### Films that contain magnesium: crystal with a given ionisation energy

We seek, among 14 films that contain magnesium, one whose ionisation energy is 10.18 eV within 0.20 eV, calculating the ionisation energy of one candidate at a time with PBE0@PBE in GPAW. The geometries used here come from a relaxation with PBE. The table lists the band gap of each candidate as obtained in earlier calculations.

```
candidate        crystal structure    film  band gap (eV)
MgZnF4(100)                   Cmmm  10.1 Å            7.3
MgZnTe2(11-20)                P3m1  13.4 Å            3.3
Mg3Zn2O5(001)                 Immm  22.7 Å            3.6
MgCdTe2(11-20)                 R3m  13.9 Å            3.0
MgF2(001)                   rutile   9.3 Å            9.0
MgCd2O3(10-10)               P-3m1   5.6 Å            2.6
MgZnO2(11-20)                 R-3m   9.1 Å            3.5
Mg2CdO3(010)                  Immm   4.5 Å            3.8
Mg2ZnO3(010)                  Immm   8.5 Å            4.8
MgSiN2(11-20)                 P3m1   7.8 Å            3.7
MgZnSe2(10-10)              P6_3mc   7.2 Å            3.5
MgZnSeS(11-20)                P3m1   6.0 Å            4.4
MgZnCd2Te4(010)                 Cm   4.6 Å            3.6
MgBe3O4(010)                    Cm   7.1 Å            6.3
```

The choice is guided by earlier results for films that contain magnesium, in which those with a larger band gap mostly also have a higher ionisation energy.

Run 1, MgCd2O3(10-10): 7.13 eV. Too low, so a crystal with a larger band gap is next: MgBe3O4(010), with band gap 6.3 eV. It gives 7.58 eV. Too low. Next candidate, larger in band gap: MgF2(001) (9.0 eV), with 10.28 eV. This meets the target of 10.18 eV, so the search ends with this crystal.